Among 13 silicon vacancies, a crystal with a defect formation energy within 0.60 eV of 9.63 eV is sought. Each candidate is calculated in turn with PBE, using VASP 6.6.1.

The outward shift of the neighbours of each candidate, known from earlier calculations, is listed below.

| candidate | crystal structure | defect | mean outward shift of neighbours (Å) |
|---|---|---|---|
| SiO2 | P2_13 | Si vacancy (site 1 of 2), cell of 23 atoms | 0.1 |
| Ge2SiN4 | I-42d | Si vacancy, cell of 27 atoms | 0.1 |
| Lu2Si2O7 | C2/m | Si vacancy, cell of 32 atoms | 0.1 |
| SiC | P3m1 | Si vacancy (site 3 of 5), cell of 39 atoms | 0.3 |
| Li2CdSiGe2 | R3m | Si vacancy, cell of 23 atoms | −0.5 |
| CoNi3Si8 | Cmmm | Si vacancy (next to 4 Ni), cell of 23 atoms | 0.0 |
| PdSi | Pnma | Si vacancy, cell of 31 atoms | 0.0 |
| Ca3LaSi8 | P-4m2 | Si vacancy (site 1 of 4), cell of 23 atoms | −0.1 |
| Pd6Si2Ge | P-6 | Si vacancy (site 2 of 2), cell of 26 atoms | 0.0 |
| NiIrSi2 | Pmn2_1 | Si vacancy (site 2 of 2), cell of 31 atoms | 0.0 |
| Si2GeN4 | Cc | Si vacancy (site 1 of 2), cell of 27 atoms | 0.2 |
| SnSiO4 | P-42_1m | Si vacancy, cell of 23 atoms | 0.1 |
| Si3Ge3N8 | Imm2 | Si vacancy (4-fold site), cell of 27 atoms | 0.3 |

The choice is guided by earlier results for silicon vacancies, in which a larger outward shift of the neighbours mostly coincides with a higher defect formation energy.

For the first candidate, the Si vacancy in Pd6Si2Ge, the defect formation energy comes out as 2.54 eV.

This lies below the target. With its larger outward shift of the neighbours of 0.2 Å, the Si vacancy in Si2GeN4 is calculated next and gives 9.72 eV.

This result lies within the tolerance, so this crystal is the one looked for.